# Selection of crystals that contain magnesium by minimum direct gap

The question addressed here is which of 11 crystals that contain magnesium has a minimum direct gap of 3.519 eV, within 0.200 eV. The minimum direct gap is calculated for one candidate at a time with HSE06 in VASP. The calculations rest on crystal structures obtained beforehand by relaxation with PBEsol.

Each candidate's mean atomic mass has been determined previously and is shown below.

| candidate | structure | mean atomic mass (u) |
|---|---|---|
| SrCaMg4Sb4 | P2/m | 71.20 |
| MgZnO2 | P-6m2 | 30.42 |
| Mg5ZnO6 | Cmmm | 23.57 |
| MgIn2S4 | spinel | 54.60 |
| Mg2AsI | R3m | 62.61 |
| MgS | zinc blende | 28.18 |
| Mg5HgTe4Se2 | P3m1 | 82.54 |
| MgPb2Se2S | Cmc2_1 | 104.78 |
| Mg3CdTe3Se | Pmm2 | 80.89 |
| MgGeO3 | R-3 | 28.99 |
| Mg5Cd3S8 | Cmm2 | 44.70 |

In crystals that contain magnesium, a higher mean atomic mass has usually been associated with a smaller minimum direct gap. This observation, limited to crystals that contain magnesium, guides the order in which candidates are examined.

The first candidate is Mg2AsI, and its minimum direct gap comes out at 1.467 eV. The value lies below the target. The next candidate is therefore MgGeO3, with a lower mean atomic mass of 28.99 u, and its calculation yields 5.905 eV. According to a straight line through the two most recent results, the target corresponds to a mean atomic mass of about 47.07 u. The candidate closest to this value is Mg5Cd3S8, with 44.70 u, and it produces 3.451 eV. Accordingly, this is the crystal sought, and no further candidates need to be examined.